### A crystal with the target maximum zone-centre phonon frequency without LO shift among crystals of the Cu3Au type

Which of these 11 crystals of the Cu3Au type has a maximum zone-centre phonon frequency without LO shift of 297 cm⁻¹, within 4 cm⁻¹? I answered this with PBE calculations in Quantum ESPRESSO, one candidate after another. The mean atomic mass is already known for every candidate and is listed below.

| candidate | mean atomic mass (u) |
|---|---|
| AgMo3 | 99 |
| MnPt3 | 160 |
| NbMo3 | 95 |
| VZn3 | 62 |
| TiPt3 | 158 |
| Zn3Mo | 73 |
| NiPt3 | 161 |
| FeCo3 | 58 |
| TaCd3 | 130 |
| AuSn3 | 138 |
| TaIr3 | 189 |

In earlier results for crystals of the Cu3Au type, the mean atomic mass and the maximum zone-centre phonon frequency without LO shift mostly move in opposite directions, with a higher mean atomic mass usually meaning a lower maximum zone-centre phonon frequency without LO shift. This guides my choice.

My first calculation is for TaCd3. The result is 162 cm⁻¹. The result is too low. Next is FeCo3, whose mean atomic mass is lower at 58 u, and it gives 299 cm⁻¹. The result is close enough to 297 cm⁻¹, which makes this the crystal I was after.